### SiGeSn2Se8 (single layer): film height against biaxial strain in its plane

The biaxial strain in its plane giving SiGeSn2Se8 (single layer) a film height of 3.107 Å (within 0.007 Å) is sought. Each run uses PBE in VASP. Runs are available only at 0, +1.2, +2.4 and +4.8 %.

The first calculation, at 0 %, gives 3.137 Å. Result of the first run is above the target. That run already sat at the limit of the range, so the search can only move one way. +2.4 % gives 3.071 Å. A line through the last two results gives about +1.1 %. Nearest setting is +1.2 %, result 3.104 Å. That meets the tolerance. No further runs needed.